**Search over biaxial strain in the (001) plane for a chosen density of NaFeAs (P4/nmm)**

I looked for the biaxial strain in the (001) plane that gives NaFeAs (P4/nmm) a density of 5.017 g/cm³, allowing 0.010 g/cm³ either way. The calculations use MACE-MPA-0 in MACE 0.3.16. The available runs cover -2.4, -1.2, 0, +1.2 and +2.4 % and nothing in between.

The first run, at 0 %, gives 5.088 g/cm³. With the value too high, I used what is known from physics: stretching a crystal usually lowers its density. That pointed me to +2.4 %, and the run gave 4.937 g/cm³. A straight line through the last two runs reaches the target at about +1.1 %. The nearest setting available is +1.2 %, which gives 5.013 g/cm³. This result meets the target within the tolerance, and three runs were enough.